The target is a density of 10.3 g/cm³, within 0.4 g/cm³. There are 8 crystals that contain molybdenum to choose from. Each is calculated in turn with r2SCAN in VASP.

For each candidate, the known mean atomic mass is shown in the table.

\begin{tabular}{lrr}
\hline
candidate & structure & mean atomic mass (u) \\
\hline
ZrTi2Mo2N5 & C2/m & 44.89 \\
PtMo & P-3m1 & 145.52 \\
NiMo & WC type & 77.32 \\
Ag3Mo5 & C2/m & 100.42 \\
TaWMoP3 & Amm2 & 92.28 \\
Zn3MoN4 & Pmc2\_1 & 43.51 \\
TiMoSi2 & P-6m2 & 50.00 \\
PtIrWMo & Pmm2 & 166.77 \\
\hline
\end{tabular}

Earlier results for crystals that contain molybdenum show a trend. Those with a higher mean atomic mass mostly have a higher density. We use this to guide the choice. We start with TiMoSi2, which gives 5.6 g/cm³. This is too low, so the next candidate has a higher mean atomic mass: Ag3Mo5, with 100.42 u. It gives 10.3 g/cm³. The value fits the target within the tolerance. The search ends after two runs.